The search covers 11 crystals of space group Pmmm and looks for a volume per atom of 11.328 Å³, allowing 0.500 Å³. Candidates are calculated singly with r2SCAN, using the unnamed plane-wave code. The mean atomic mass of every candidate is already known and is listed in the table below.

| candidate | mean atomic mass (u) |
|---|---|
| Ti2CdSi | 59.06 |
| ZnAlCuSb2 | 79.89 |
| TiGeO4 | 30.75 |
| Pb2TeSe | 155.24 |
| SiGe3O8 | 31.16 |
| Al4NiIr2Ru | 81.52 |
| TiTaCu2 | 88.98 |
| Ti2Pb2N3F3 | 60.91 |
| Ti2GeSnO8 | 34.59 |
| Al6NiRh3Ru2 | 60.95 |
| HfTiSi2 | 70.63 |

Earlier results for crystals of space group Pmmm indicate that a higher mean atomic mass mostly goes with a larger volume per atom, and the workflow uses this to choose among the candidates. The first candidate is SiGe3O8, whose volume per atom comes out as 8.924 Å³. The result falls short of the target, so the search moves to Ti2GeSnO8, whose mean atomic mass of 34.59 u is higher. It gives 10.581 Å³. Since the result lies below the target, a crystal with a higher mean atomic mass is taken next: Ti2CdSi, at 59.06 u, which gives 16.395 Å³. No crystal found in the search reaches 11.328 Å³, and the workflow therefore closes after three runs. Following the rule used to choose candidates, and in light of the values already computed, the mean atomic mass of the wanted crystal is expected to lie between 34.59 u and 59.06 u. None of the untried candidates does, so the search ends with Ti2GeSnO8's 10.581 Å³ as the closest result.